The search determines the pressure at which the maximum zone-centre phonon frequency without LO shift of CdF2 (fluorite) reaches 357 cm⁻¹ to within 3 cm⁻¹, using PBEsol calculations in VASP 6.6.1. The computed data cover only the settings 0, 3, 6, 9 and 12 GPa.

The first run, at 0 GPa, gives 303 cm⁻¹. Since the result at the extreme setting was already too low, the search continues on the one remaining side with 3 GPa, which gives 318 cm⁻¹. A linear estimate places the target at about 10.8 GPa. The run at the nearest setting, 12 GPa, yields 357 cm⁻¹. This meets the target within the tolerance and concludes the search.